Question: at which pressure does the lattice parameter a of TiAu (CsCl type) reach 3.1945 Å, within 0.0020 Å? I answer it with MS0 calculations in VASP. I can only run the calculations at 0, 2.5, 5 and 7.5 GPa.

At 0 GPa the first run gives 3.2422 Å. The last result is too high, and pressure usually shortens the lattice parameters. I therefore chose 5 GPa as the next setting. Result: 3.2094 Å. The linear estimate from the last two runs is about 7.3 GPa. Nearest setting available: 7.5 GPa. Result: 3.1948 Å. Close enough to 3.1945 Å. I stop the search after three runs.